The task was to set the strain along [1-100] under uniaxial stress so that ZnCoTe2 (R3m) had a volume per atom of 25.148 Å³, within 0.020 Å³. Calculations with PBEsol in VASP answered it. The available settings were -3, -1.5, 0, +1.5 and +3 %. No others could be used.

A first run at +3 % came out at 25.258 Å³. Stretching a crystal usually gives it more volume. The value so far was too high, so this fixed the side to search. We ran +1.5 % and obtained 25.142 Å³.

This was within the tolerance. The search stopped. An interpolation between the runs placed exactly 25.148 Å³ at about +1.58 %.